**Screening crystals of three elements for effective hole mass**

Exercise: which of 14 crystals of three elements has an effective hole mass of 0.793 mₑ, within 0.080 mₑ? The effective hole mass is calculated one candidate at a time with LDA in SIESTA. These calculations start from structures relaxed with PBEsol. Values of minimum direct gap for the candidates, known from earlier calculations, are given in the table.

| candidate | minimum direct gap (eV) |
|---|---|
| Si3GeO8 (C2/m) | 3.7 |
| Al2AsP (R3m) | 2.2 |
| HfSn2O6 (P-3m1) | 2.2 |
| Sc2ZnO4 (R3m) | 3.1 |
| GaIn3P4 (R3m) | 0.5 |
| Na2CrO4 (Cmcm) | 2.8 |
| MgZn2O3 (P3m1) | 1.4 |
| Na3ZnCl5 (I4/mcm) | 3.6 |
| Zn8TeSe7 (R3m) | 0.4 |
| SrAgAs (P4_2/mmc) | 0.7 |
| Ga2CdSe4 (I-4) | 1.3 |
| Sc2InN3 (P-3m1) | 2.0 |
| RbInS2 (I-42d) | 1.8 |
| ZrTiO4 (Cm) | 2.9 |

Earlier results for crystals of three elements show that those with a larger minimum direct gap mostly have a larger effective hole mass. This guides the choice of the next candidate.

The first candidate is ZrTiO4. Its effective hole mass comes out as 1.662 mₑ. The value exceeds the target, so the choice moves to a smaller minimum direct gap. RbInS2 (1.8 eV) gives 0.745 mₑ. The result meets the target of 0.793 mₑ, so this is the crystal that was looked for.